Finding the pressure that gives AlBP2 (P-4m2) the wanted volume per atom

The task is to find out at which pressure the volume per atom of AlBP2 (P-4m2) equals 13.568 Å³, within 0.100 Å³, using calculations with PBE+D3(BJ) in CP2K. The available settings are 0, 5, 10, 15 and 20 GPa, and runs can only be done at these values.

We start at 0 GPa and get 15.577 Å³. The current result is too high. We can use what we know, namely that pressure lowers the volume per atom, to pick 5 GPa as the next setting. It gives 14.963 Å³. With a straight line through the two latest results, we expect the target near 16.4 GPa. The nearest setting we have is 15 GPa, and there we get 14.004 Å³. A linear estimate based on the last two runs points to about 19.5 GPa. At 20 GPa, the nearest available setting, the result is 13.614 Å³. Good, that lies within the tolerance of the target value. The search ends here.